### Search among crystals that contain selenium for a target effective electron mass

To find which of 13 crystals that contain selenium reaches an effective electron mass of 0.46 mₑ within 0.02 mₑ, we ran PBE+D3(BJ) calculations in VASP, one candidate at a time.

The table below lists the minimum direct gap of each candidate, taken from earlier calculations.

```
candidate      structure  minimum direct gap (eV)
Sc2Te2Se             R3m                     1.03
GaIn5Se5S             Cm                     0.46
WMoTe2SeS         Pmn2_1                     0.74
Ga6Te2Se3S            Cm                     0.64
Mo4TeSeS6             Pm                     1.12
Hf2Sn2SeS7          P3m1                     1.09
W4Se7S              P3m1                     1.11
Ga4Se3S              R3m                     0.92
SnSeS             Pmn2_1                     0.65
YInSe2S              R3m                     1.74
ZnCd3Se4           I-42m                     0.68
WMoTe2Se2             Pm                     1.12
Ga3In9TeSe6S5       P31m                     0.58
```

Earlier results had shown that, for crystals that contain selenium, the minimum direct gap and effective electron mass mostly rise together, a larger minimum direct gap going with a larger effective electron mass. This informed the choice.

We started with Ga6Te2Se3S, which gave 0.14 mₑ. The result fell short of the target, so we went to Mo4TeSeS6, whose minimum direct gap of 1.12 eV is larger. It gave 0.73 mₑ. The last two results, on a straight line, pointed to a minimum direct gap of about 0.90 eV. Among those left, Ga4Se3S (0.92 eV) was nearest. Its result was 0.14 mₑ. A straight line through the last two results put the target at a minimum direct gap of about 1.03 eV. The nearest remaining candidate was Sc2Te2Se (1.03 eV), which gave 0.47 mₑ. The result was within the tolerance, and the search ended with this crystal.